We calculate the formation energy of 15 crystals of space group I-4m2 that contain sulfur one after the other with PET-OMAD-S in UPET, until a value lies within 0.040 eV/atom of −0.537 eV/atom. Already available is the mean atomic mass of every candidate, as shown below.

<table>
<tr><th>candidate</th><th>mean atomic mass (u)</th></tr>
<tr><td>Be5SeS4</td><td>25</td></tr>
<tr><td>ZnHg2SeS2</td><td>102</td></tr>
<tr><td>SnBiSbS4</td><td>83</td></tr>
<tr><td>Zn5SeS4</td><td>53</td></tr>
<tr><td>Cd4PbSeS4</td><td>86</td></tr>
<tr><td>KLiZnS2</td><td>35</td></tr>
<tr><td>RbCd2AsS</td><td>83</td></tr>
<tr><td>Cd3Te2S</td><td>104</td></tr>
<tr><td>Sc2SeS2</td><td>47</td></tr>
<tr><td>Zn5Se4S</td><td>67</td></tr>
<tr><td>ZnCd2SeS2</td><td>72</td></tr>
<tr><td>Mg5Se4S</td><td>47</td></tr>
<tr><td>ScGeSbS4</td><td>53</td></tr>
<tr><td>Mg5SeS4</td><td>33</td></tr>
<tr><td>Mg4CdS5</td><td>37</td></tr>
</table>

Earlier results for crystals of space group I-4m2 that contain sulfur show that those with a higher mean atomic mass mostly have a higher formation energy. This guides the choice of candidates. We start with ZnHg2SeS2: −0.378 eV/atom. Since the value is above the target, the next candidate has a lower mean atomic mass: Cd4PbSeS4 at 86 u, giving −0.537 eV/atom. This crystal fits the requirement within the tolerance, which completes the search after two runs.